### Candidate search for a specified formation energy among crystals that contain strontium

Among 12 crystals that contain strontium, a crystal with a formation energy of -1.8531 eV/atom, within 0.1000 eV/atom, was sought. Candidates were calculated one after another using PBE in CP2K 2026.2.

Values of volume per atom for each candidate, taken from earlier calculations, were as follows.

| candidate | structure | volume per atom (Å³) |
|---|---|---|
| K2Ba3Sr2Ca | R3m | 60.452 |
| Sr2SnPbO6 | Fm-3m | 15.148 |
| BaSrZrTiO6 | F-43m | 13.829 |
| BaSrTi2Te6 | P-6m2 | 32.304 |
| Sr2MgMoO6 | I4/m | 12.860 |
| SrMgMoPbO6 | I-4 | 13.026 |
| BaSrHf2O6 | I-42m | 14.355 |
| Ba3SrPb4 | Cm | 41.903 |
| BaSr2Sn3O9 | P-3m1 | 14.477 |
| SrTiSi2 | Pmc2_1 | 22.600 |
| BaSrZr2O6 | R3m | 15.033 |
| SrLi3GaTe4 | P-43m | 31.833 |

In earlier results for crystals that contain strontium, a higher formation energy was mostly found where the volume per atom was larger. This trend guided the search.

BaSrHf2O6 was calculated first and gave -3.4201 eV/atom. To bring the value up toward the target, BaSrTi2Te6 was taken next for its larger volume per atom of 32.304 Å³. The result was -1.0323 eV/atom. The last two results, joined by a straight line, suggested a volume per atom of about 26.134 Å³. The next run was therefore for SrTiSi2, at 22.600 Å³, and gave -0.2728 eV/atom. Contrary to the rule of thumb, SrTiSi2 moved the result away from the target. This showed that volume per atom alone did not decide the outcome, and the search went on. Being too high, the value called for a crystal with a smaller volume per atom. BaSr2Sn3O9, at 14.477 Å³, was chosen and gave -2.0352 eV/atom. A straight line through the last two results gave about 15.316 Å³ for the volume per atom at the target. The candidate left closest to this was Sr2SnPbO6, at 15.148 Å³, and it gave -1.7872 eV/atom. This crystal was accepted as the one sought, which ended the search.